Looking through crystals that contain mercury for a target formation energy

To find, among 11 crystals that contain mercury, the one with a formation energy of −1.7920 eV/atom, within 0.0800 eV/atom, I calculated the candidates one by one using PBEsol in Quantum ESPRESSO. The table below lists the mean nearest-neighbour distance of each candidate, taken from earlier calculations.

| candidate | structure | mean nearest-neighbour distance (Å) |
|---|---|---|
| CuHg3 | Cu3Au type | 2.998 |
| Cu2HgCl4 | I-42m | 2.318 |
| Cd2HgSeS2 | P3m1 | 2.552 |
| CdHgW2O8 | P2 | 1.911 |
| HgRu2Si | P4/mmm | 2.576 |
| MgZn3Hg2S6 | Cm | 2.375 |
| AlHg2Pd | Pm | 2.644 |
| K2HgCl2F2 | I4/mmm | 2.391 |
| HgO | zinc blende | 2.255 |
| MnHgSeS | P3m1 | 2.445 |
| NbHg | Pmma | 2.880 |

Among crystals that contain mercury, a larger mean nearest-neighbour distance has mostly gone with a higher formation energy in earlier results, which helped decide which candidate to try.

1. The first candidate was HgRu2Si, with a formation energy of −0.1524 eV/atom.
2. Since the result was above the target, I moved to CdHgW2O8, with a smaller mean nearest-neighbour distance of 1.911 Å, and got −1.7316 eV/atom.

That makes this crystal the one being looked for, and the search stops here.